Finding the thickness of a film with (110) faces that gives SrCaTe2 (P4/mmm) the wanted band gap

For SrCaTe2 (P4/mmm), which thickness of a film with (110) faces gives a band gap of 2.24 eV within 0.01 eV? Calculations with r2SCAN in GPAW answer this. We can run at 9.7, 12.9, 16.2 and 19.4 Å and at no other setting.

First run, at 16.2 Å: 2.19 eV.

Too low. The direction is not yet known. A probe at 9.7 Å gives 2.28 eV.

The results at 9.7 Å and 16.2 Å bracket the target. We run at 12.9 Å. Result: 2.24 eV.

The result is close enough to 2.24 eV. The search ends here, after three runs.

All runs are listed below in the order they were made.

| thickness (Å) | band gap (eV) |
|---|---|
| 16.2 | 2.19 |
| 9.7 | 2.28 |
| 12.9 | 2.24 |